The question here is which biaxial strain in the (0001) plane brings the band gap of MgGeN2 (P3m1) to 0.448 eV, with a tolerance of 0.020 eV. The runs were done with PBEsol in VASP. Runs are possible only at the following settings: -3, -1.5, 0 and +3 %.

We start at +3 % and obtain 0.000 eV.

Starting from an extreme setting gave a value that is too low. That leaves settings on one side only, and the next run, with -1.5 %, gives 0.332 eV.

A linear estimate from the last two runs puts the target near -3.1 %. We run at -3 %, the closest setting available, and get 0.460 eV.

This meets the target of 0.448 eV within the tolerance, so no further runs are needed. In total the search took three runs.